## Screening crystals that contain titanium by formation energy

We searched 14 crystals that contain titanium for a formation energy of -1.3672 eV/atom within 0.1000 eV/atom, running PBE in VASP 6.6.1 on one candidate at a time. The volume per atom of each candidate was known from earlier calculations:

<table>
<tr><th>candidate</th><th>structure</th><th>volume per atom (Å³)</th></tr>
<tr><td>Cs2TiWBr6</td><td>P-3m1</td><td>32.63</td></tr>
<tr><td>Ti8C5</td><td>R-3m</td><td>12.43</td></tr>
<tr><td>MgTi2Co2</td><td>P4/mbm</td><td>14.53</td></tr>
<tr><td>ZrHfTiN3</td><td>Imm2</td><td>11.23</td></tr>
<tr><td>Ti4AlC3</td><td>P6_3/mmc</td><td>12.14</td></tr>
<tr><td>TiTaSiC</td><td>P4/mmm</td><td>13.95</td></tr>
<tr><td>Ti2MnCo3</td><td>Pmma</td><td>12.79</td></tr>
<tr><td>Ca3Ti2SnO9</td><td>Cm</td><td>13.29</td></tr>
<tr><td>HfTiSi2</td><td>P2_1/m</td><td>16.11</td></tr>
<tr><td>Zr2Ti3W3Si8</td><td>Pmm2</td><td>15.81</td></tr>
<tr><td>Ti6GaSn</td><td>P-6m2</td><td>17.21</td></tr>
<tr><td>ZrTiO4</td><td>P2_1/c</td><td>11.84</td></tr>
<tr><td>ZrTiMn4</td><td>P-3m1</td><td>13.51</td></tr>
<tr><td>HfTi4C2N3</td><td>Imm2</td><td>10.32</td></tr>
</table>

The choice was guided by earlier results for crystals that contain titanium: a larger volume per atom mostly went with a higher formation energy.

We started with TiTaSiC, which gave -0.0799 eV/atom. The value exceeded the target, so we moved to a smaller volume per atom and took HfTi4C2N3 (10.32 Å³), which gave -1.4296 eV/atom. That matched the target of -1.3672 eV/atom, so the search stopped after two runs.